This section determines the strain along [11-20] under uniaxial stress that brings the transverse strain of La2O3 (P-3m1) to -0.379 %, to within 0.090 %, using PBEsol as implemented in Quantum ESPRESSO. Calculations are available only at the settings -2, -1, +1 and +2 %.

At -2 %, the first calculation yields 0.925 %.

At this stage the value was too high. It is known that a crystal that is stretched in one direction usually shrinks across it. The search therefore turned to -1 %, and the result was 0.446 %.

A linear estimate from the last two results places the target near +0.7 %. The closest setting that can be used is +1 %, and it yields -0.411 %.

Since this value is within the tolerance of the target value, no further runs are needed.